Searching among crystals of space group P6_222 for a given band gap

Among 8 crystals of space group P6_222, we look for one whose band gap is 6.7 eV, to within 0.2 eV. Each candidate is calculated in turn with HSE06@PBE, using GPAW 26.7.0. All crystal structures were first relaxed with a different method, namely r2SCAN, and then used in these calculations.

Before any calculation, we have the mean atomic mass of each candidate, as listed below.

| candidate | mean atomic mass (u) |
|---|---|
| SiSe2 | 62.0 |
| ZnF2 | 34.5 |
| CdF2 | 50.1 |
| HfO2 | 70.2 |
| SiS2 | 30.7 |
| GeO2 | 34.9 |
| MoSn2 | 111.1 |
| SiO2 | 20.0 |

Among crystals of space group P6_222, a higher mean atomic mass has mostly gone together with a smaller band gap in earlier results, and the search makes use of this.

For SiO2, the first candidate, the calculation gives a band gap of 7.5 eV. To bring the value down, we move to a higher mean atomic mass and take ZnF2, at 34.5 u. The calculation gives 6.7 eV. ZnF2 meets the target with 6.7 eV, after two runs.